# The Young's modulus of crystals of space group Pmma: looking for a match

The task is to find, among 16 crystals of space group Pmma, a crystal with a Young's modulus of 561.92 GPa give or take 20.00 GPa. We work through the candidates one by one, using PBEsol in the unnamed code. The table below gives the formation energy for each candidate, taken from earlier calculations.

| candidate | formation energy (eV/atom) |
|---|---|
| VWB4 | −0.46 |
| Li2ZnAl | −0.22 |
| TaNbPd2 | −0.33 |
| TaNbN2 | −1.29 |
| ZrTaV4 | −0.02 |
| VCrB4 | −0.59 |
| TaNbP2 | −0.65 |
| SrCa | 0.02 |
| CoW | 0.01 |
| SiGe | 0.01 |
| TaVB4 | −0.73 |
| IrW | −0.32 |
| ZrTaN2 | −1.53 |
| RuW | 0.07 |
| TaMoN2 | −0.82 |
| TaNbC2 | −0.56 |

Among crystals of space group Pmma, a higher formation energy usually goes with a lower Young's modulus, according to earlier results. This helps us decide which candidate to try next.

The search opens with Li2ZnAl, whose calculated Young's modulus is 98.41 GPa. Too low. The next candidate should have a lower formation energy, so we pick TaNbN2, with −1.29 eV/atom, and get 550.16 GPa. So this crystal is the one we were searching for, and we can stop here.